The target is a density of states near the Fermi level of 0.724 states/eV per atom ± 0.020 states/eV per atom. Among 14 films that contain molybdenum, candidates are calculated one by one using PBEsol (Quantum ESPRESSO 7.5). From earlier calculations, the candidates have the following mean nearest-neighbour distances:

```
candidate,crystal structure,film,mean nearest-neighbour distance (Å)
MoSiGe(110),I4mm,4.6 Å,2.511
TaMoCN(11-20),P3m1,7.3 Å,2.082
HfMoCN(11-20),P3m1,8.9 Å,2.103
Ti3MoCN(010),Imm2,4.2 Å,2.031
WMo2(010),Fmmm,6.7 Å,2.656
VWMoSi6(100),Fmm2,6.7 Å,2.519
PdPt3Mo2(110),Pmm2,9.0 Å,2.628
TiMo3CN(010),Imm2,6.4 Å,2.035
NbMoAs2(10-10),P-3m1,14.4 Å,2.516
WMoO4(100),Cmmm,13.9 Å,1.942
MoP2(100),C2/m,11.1 Å,2.394
TiMoC(11-20),P3m1,7.5 Å,2.044
MoB4(110),Immm,7.6 Å,1.823
MoB2(10-11),P6/mmm,8.2 Å,1.897
```

Among films that contain molybdenum, previous calculations indicate that those with a larger mean nearest-neighbour distance mostly have a higher density of states near the Fermi level, which is used to select the next candidate.

1. The first calculation, for MoP2(100), yields 0.385 states/eV per atom.
2. The value falls short of the target. WMo2(010), whose mean nearest-neighbour distance is larger at 2.656 Å, is calculated next. It gives 0.896 states/eV per atom.
3. A straight line through the last two results places the target at a mean nearest-neighbour distance of about 2.568 Å. The closest remaining candidate is VWMoSi6(100) (2.519 Å), which gives 0.869 states/eV per atom.
4. The next candidate, MoSiGe(110), has a smaller mean nearest-neighbour distance of 2.511 Å, chosen because the last result was too high. Its result is 0.737 states/eV per atom.

As this result lies within tolerance of the target value, this crystal is the one sought.